Candidates from a set of 9 crystals of space group I4/mmm that contain silicon are calculated in turn, with PET-OMat-S in UPET, until one has a mean nearest-neighbour distance within 0.008 Å of 2.471 Å. The mean atomic mass of each candidate is already known and is listed below.

| candidate | mean atomic mass (u) |
|---|---|
| LaFe2Si2 | 61.4 |
| YPd2Si2 | 71.6 |
| ZrFe2Si2 | 51.8 |
| LaSi2 | 65.0 |
| Co2Ni3Si10 | 38.3 |
| Ni2Si | 48.5 |
| Co3Ru2Si10 | 44.0 |
| CrSi2 | 36.1 |
| LuOs2Si2 | 122.3 |

Previous results for crystals of space group I4/mmm that contain silicon relate the two properties. Those with a higher mean atomic mass mostly have a larger mean nearest-neighbour distance, and this directs the choice.

The calculation for YPd2Si2, the first candidate, yields 2.547 Å.

The result exceeds the target. The next candidate should have a lower mean atomic mass, and Ni2Si, at 48.5 u, is chosen. It yields 2.347 Å.

By a linear estimate from the last two results, the target corresponds to a mean atomic mass near 62.8 u. LaFe2Si2, with 61.4 u, is the closest remaining candidate and gives 2.467 Å.

This crystal fulfils the condition. The search ends after three runs.